Mean nearest-neighbour distance of AlGaCO (R3m) as a function of pressure

The question addressed here is at which pressure the mean nearest-neighbour distance of AlGaCO (R3m) comes to 1.9155 Å, allowing a deviation of 0.0030 Å. Calculations with PBEsol, run in VASP, are used to answer it. Because runs are possible only at 0, 5, 10 and 20 GPa, any setting outside this list lies beyond what the data set can address.

A first calculation at 0 GPa returns 1.9297 Å. The value so far was too high, and since pressure usually brings the atoms closer together, the search moved to 5 GPa, which gave 1.9141 Å. This is within the tolerance of the target, so the search ended here after two runs. Between the runs, exactly 1.9155 Å would correspond to about 4.55 GPa, as estimated by interpolation.